## Screening of crystals that contain niobium with respect to minimum optical phonon frequency

Which of 9 crystals that contain niobium has a minimum optical phonon frequency of 418.55 cm⁻¹, within 4.00 cm⁻¹, was determined by calculating the minimum optical phonon frequency of the candidates one by one with optB86b-vdW in VASP 6.6.1.

Below, the mean nearest-neighbour distance known from earlier calculations is tabulated for each of the candidates.

| candidate | mean nearest-neighbour distance (Å) |
|---|---|
| NbN (NiAs type) | 2.207 |
| NbGa2 (P6/mmm) | 2.642 |
| NbB2 (P6/mmm) | 2.009 |
| NbTe2 (CdI2 type) | 2.804 |
| NbAu2 (P6/mmm) | 2.707 |
| NbP (I4_1md) | 2.541 |
| NbPt2 (I4/mmm) | 2.752 |
| TaNbC2 (P4/mmm) | 2.240 |
| NbAs (I4_1md) | 2.629 |

Among crystals that contain niobium, a larger mean nearest-neighbour distance has been found in earlier results to go mostly with a lower minimum optical phonon frequency, and the selection was guided accordingly.

The calculation for NbAu2, chosen as the first candidate, yielded 54.58 cm⁻¹. As the value was too low, NbN was taken next because of its smaller mean nearest-neighbour distance of 2.207 Å. A value of 177.40 cm⁻¹ was obtained. The value being below the target, the next candidate was NbB2, which has a smaller mean nearest-neighbour distance (2.009 Å). It gave 420.44 cm⁻¹. Since this result lies within the tolerance, the search was concluded with this crystal.